Calculations with PBEsol, performed in Quantum ESPRESSO, are used to find the pressure at which K2TeOF4 (Cmcm) has a density of 4.5 g/cm³, allowing a deviation of 0.1 g/cm³. Calculations are available only at the settings 0, 5, 10 and 20 GPa.

At 0 GPa, the first calculation yields 3.4 g/cm³. It is established that pressure raises the density. Since the value so far is too low, the search moved to 10 GPa, where the calculation gave 4.5 g/cm³. Since this value is within the tolerance of the target value, no further runs are needed.